Determination of the biaxial strain in the (0001) plane that sets the mean nearest-neighbour distance of Hf2TeSeS2 (P3m1)

The aim is to find the biaxial strain in the (0001) plane at which Hf2TeSeS2 (P3m1) has a mean nearest-neighbour distance of 2.640 Å, within 0.002 Å. The mean nearest-neighbour distance is calculated with rev-vdW-DF2 in CP2K 2026.2. The available settings are restricted to -1.2, 0, +1.2 and +2.4 %.

The first run, at 0 %, gives 2.645 Å. −1.2 % is chosen next because the value so far is too high and stretching a crystal usually moves its atoms apart. It gives 2.634 Å. Neither −1.2 % nor 0 % reaches the tolerance, although the target of 2.640 Å lies between their results and the two settings are neighbours. The search therefore ends without a match. Closest: 0 %, with 2.645 Å. By linear interpolation, the target would be reached at about −0.5 %.